# Screening crystals that contain tin for a target value of the basal-plane Drude plasma energy

From 14 crystals that contain tin, a crystal is to be identified whose basal-plane Drude plasma energy is 7.20 eV, within 0.20 eV. The basal-plane Drude plasma energy is obtained one candidate at a time from PBE calculations in VASP. Earlier calculations provide the volume per atom for every candidate, as shown below.

| candidate | structure | volume per atom (Å³) |
|---|---|---|
| InAuPd3Sn | P3m1 | 17.62 |
| NiCuSn3 | P3m1 | 20.77 |
| CuAgSnBi | P3m1 | 23.09 |
| AgAuSn2 | P-3m1 | 23.95 |
| CuAuSnSb | P3m1 | 21.83 |
| NiAuSnSb | P3m1 | 20.52 |
| SnPb | P4/nmm | 30.01 |
| CoNiSn2 | P4/mmm | 16.01 |
| CuAuSn | I4/mmm | 18.78 |
| AuSn | NiAs type | 23.87 |
| InSn3 | I4/mmm | 27.87 |
| Ni3AuSn2 | P-3m1 | 15.31 |
| CoCuSnBi | P3m1 | 19.32 |
| Ag2AuSn | P3m1 | 20.12 |

Among crystals that contain tin, a larger volume per atom has in earlier results mostly gone with a higher basal-plane Drude plasma energy, and the search is guided accordingly.

Starting with AgAuSn2, the calculated basal-plane Drude plasma energy is 7.47 eV.

The value is too high. Taking CuAgSnBi next, whose volume per atom is 23.09 Å³ and thus smaller, gives 7.22 eV.

As this agrees with the target value of 7.20 eV within the tolerance, this crystal is the one sought.